This protocol describes a search through 9 crystals of space group I-4m2 for a minimum direct gap of 1.37 eV, within 0.08 eV. The candidates are calculated one by one with SIESTA at the WC level. For each candidate, the mean nearest-neighbour distance is known from previous calculations, as listed here.

| candidate | mean nearest-neighbour distance (Å) |
|---|---|
| HfSi2GeO8 | 1.71 |
| Mg5Se4S | 2.56 |
| Cd2HgTe3 | 2.80 |
| TiSiO4 | 1.80 |
| Cd3TeS2 | 2.59 |
| HfGeO4 | 1.95 |
| MgZn2S3 | 2.36 |
| GaIn2P3 | 2.48 |
| Be2HgTe2Se | 2.43 |

Earlier results for crystals of space group I-4m2 show that those with a larger mean nearest-neighbour distance mostly have a smaller minimum direct gap. This guides the choice of the next candidate.

Run 1: Cd2HgTe3, which gives 0.34 eV. Since we are below the target, we move to a smaller mean nearest-neighbour distance. Be2HgTe2Se, at 2.43 Å, gives 0.85 eV. Linear estimate from the last two points: a mean nearest-neighbour distance of about 2.05 Å. The closest remaining candidate is HfGeO4, at 1.95 Å, and it yields 2.93 eV. From a linear estimate through the two most recent results, the target should lie at a mean nearest-neighbour distance of about 2.31 Å. The next candidate is MgZn2S3, with 2.36 Å, and it gives 2.49 eV. The search ends here without a match. The results so far and the rule that guided the search indicate that the wanted crystal should have a mean nearest-neighbour distance between 2.36 Å and 2.43 Å, but none of the untried candidates falls in that range. The closest result came from Be2HgTe2Se, with 0.85 eV. In all, four runs were made.